Among 12 crystals of space group I-4, we look for one whose volume per atom comes to 22.9 Å³ within 0.8 Å³, calculating the volume per atom with rev-vdW-DF2 in CP2K for one candidate after another. The table below lists the mean atomic mass, already known, for each of the candidates.

| candidate | mean atomic mass (u) |
|---|---|
| ZnAl2Se4 | 62.2 |
| LiGeBO4 | 22.1 |
| BNO4 | 14.8 |
| BPO4 | 17.6 |
| GaIn2SbAs4 | 90.1 |
| AlGaCdS4 | 48.2 |
| HfGe5N8 | 46.7 |
| ZnIn2Se4 | 87.3 |
| SiGe5N8 | 35.9 |
| ZnCdSn2As4 | 89.4 |
| Si5GeC4 | 26.1 |
| ZnGaInTe4 | 108.6 |

In earlier results for crystals of space group I-4, the mean atomic mass and the volume per atom have mostly risen together, so that a higher mean atomic mass points to a larger volume per atom. This serves as a guide for the search. A first calculation, for ZnAl2Se4, gives 24.3 Å³. Being too high, this points towards a lower mean atomic mass. The candidate AlGaCdS4, with a mean atomic mass of 48.2 u, gives 22.6 Å³. The value lies within the tolerance, so this is the crystal the search was meant to find.